Target: a maximum zone-centre phonon frequency without LO shift of 177 cm⁻¹, within 20 cm⁻¹, for one of 12 crystals of three elements. Calculations are done one at a time with PBE in VASP 6.6.1. The table below gives the mean nearest-neighbour distance of the candidates as found in earlier calculations.

```
candidate     structure  mean nearest-neighbour distance (Å)
BaMg2As2          P-3m1                                2.852
MgFeCo2         Heusler                                2.516
AlNiCu     half-Heusler                                2.416
Mg4CdSe5            R3m                                2.602
Ta2W2Mo            I4mm                                2.771
CaZnF4           P4/mmm                                2.268
Li2PdS2            Immm                                2.381
In2AuBi           F-43m                                3.234
Ti3AlSi           Pm-3m                                2.489
TaSi3C4            P3m1                                1.929
TiSnS4            I-4m2                                2.447
MgSnP2             P3m1                                2.507
```

Among crystals of three elements, a larger mean nearest-neighbour distance mostly goes with a lower maximum zone-centre phonon frequency without LO shift, according to earlier results. The choice follows this. Starting with MgSnP2, the maximum zone-centre phonon frequency without LO shift comes out at 374 cm⁻¹. Since the value is too high, a crystal with a larger mean nearest-neighbour distance is chosen next. This is BaMg2As2, with 2.852 Å, and it gives 263 cm⁻¹. Drawing a straight line through the two latest points gives a mean nearest-neighbour distance of roughly 3.119 Å. In2AuBi, with 3.234 Å, is nearest and yields 90 cm⁻¹. After three runs, still no crystal found. Target: 177 cm⁻¹. Going by the results and the search rule, the mean nearest-neighbour distance of the wanted crystal should lie between 2.852 Å and 3.234 Å. None of the remaining candidates lies there. The nearest result was that of BaMg2As2, 263 cm⁻¹.